At which pressure does the density of states near the Fermi level of Li2I3 (R-3c) come to 0.461 states/eV per atom, within 0.020 states/eV per atom? This is found out here by a series of calculations with LDA, carried out in VASP 6.6.1. The crystal structures used here had been relaxed beforehand with a different method, PBEsol. Calculations can be run only at the following settings: 0, 2, 4 and 8 GPa.

At 0 GPa, the first run gives 0.975 states/eV per atom.

The first run was made at an end of the range, and the value obtained was too high. Only the settings on one side therefore remain, so 2 GPa is tried next. It gives 0.901 states/eV per atom.

The target has not yet been reached, although the last step went the right way. A run further on, at 4 GPa, gives 0.504 states/eV per atom.

The last step went in the right direction but not far enough. The next run is therefore made further on, at 8 GPa, and gives 0.453 states/eV per atom.

The target is reached at 8 GPa with 0.453 states/eV per atom, and no further runs are needed.